This search goes through 10 crystals that contain indium to find one whose mean nearest-neighbour distance is 1.990 Å, within 0.020 Å. Candidates are run one at a time with MACE-MPA-0 in MACE 0.3.16.

We already have the mean atomic mass for all candidates, as listed here.

```
candidate    structure  mean atomic mass (u)
Al2GaInP4           Cm                 45.30
YSc3In2P5N        C2/m                 51.86
InNi2SbO6           R3                 45.00
Zn2AlInO5     P6_3/mmc                 39.17
NbInO4           I-4m2                 45.29
YIn3O6              Pc                 52.94
Ga2In3As3N2         Cm                 73.67
InCoCu        P6_3/mmc                 79.10
YGa2InN4         I-4m2                 49.90
ScInO3            R-3c                 41.55
```

Among crystals that contain indium, a higher mean atomic mass has mostly gone with a larger mean nearest-neighbour distance in earlier results, and the search uses this to choose the next candidate.

First up is ScInO3, with a result of 2.080 Å. That is too high, so the next candidate has a lower mean atomic mass: Zn2AlInO5, with 39.17 u. It gives 1.976 Å. Its result is within the tolerance, so the search stops here with this crystal as the answer.